I search 9 crystals that contain magnesium for a mean nearest-neighbour distance of 1.8387 Å ± 0.0300 Å, calculating one candidate after another with PBE in VASP.

Known values of the mean atomic mass for the candidates:

```
candidate    structure  mean atomic mass (u)
MgPb              Pmma                 115.8
Mg3ZnS4           Cmmm                  33.3
Mg2ZrTiO6        Fm-3m                  28.4
LiMgVO4           Cmcm                  20.9
MgVOs2C4          P4mm                  63.0
MgAl4CdS8        F-43m                  35.8
Mg2ZnN2          P-3m1                  28.4
Mg5Cd5Se8S2         Cm                  69.0
YMg2PO6             Cc                  26.4
```

I rely on a trend from earlier results for crystals that contain magnesium: those whose mean atomic mass is higher mostly have a mean nearest-neighbour distance that is larger.

The search begins with Mg3ZnS4, with a mean nearest-neighbour distance of 2.5861 Å.

Above the target, so the next candidate should have a lower mean atomic mass. YMg2PO6, at 26.4 u, gives 1.8223 Å.

This crystal fits the requirement. Search complete.